**Candidates from crystals of space group R3 for a required band gap**

Using r2SCAN in VASP, calculate the band gap of 13 crystals of space group R3 one by one until one comes to 3.644 eV within 0.200 eV. These calculations use geometries relaxed earlier with PBE. Before starting, the mean atomic mass of each crystal is available, as follows.

| candidate | mean atomic mass (u) |
|---|---|
| Sc3AlO6 | 26 |
| NaLiTa2Se6 | 87 |
| Hf3Ge3N8 | 62 |
| Li2NbOsO6 | 39 |
| Sc2GaInO6 | 37 |
| Co6NiPtSi8 | 52 |
| Ga6AsP5 | 54 |
| FeNi2SbO6 | 39 |
| Cu2MoSnS6 | 53 |
| Pd4Se3S5 | 69 |
| Li2ZrMoO6 | 30 |
| LuGa3O6 | 48 |
| Y2ScAlO6 | 35 |

In earlier results for crystals of space group R3, a smaller band gap was mostly found together with a higher mean atomic mass. This steers the choice.

1. Began with Ga6AsP5 and got 1.511 eV.
2. Since the last result is too low, tried Y2ScAlO6 (a lower mean atomic mass, 35 u) and got 5.144 eV.
3. The value is too high, so the next pick has a higher mean atomic mass. LuGa3O6, with 48 u, gives 3.325 eV.
4. Too low, so next a crystal with a lower mean atomic mass: Li2NbOsO6 (mean atomic mass 39 u), which gives 0.208 eV.
5. Li2NbOsO6 breaks the rule of thumb, moving away from the target. So the mean atomic mass does not settle the matter by itself. Carrying on. Since the last result is too low, tried Sc2GaInO6 (a lower mean atomic mass, 37 u) and got 3.721 eV.

Match found: this is the crystal that was looked for. Search closed.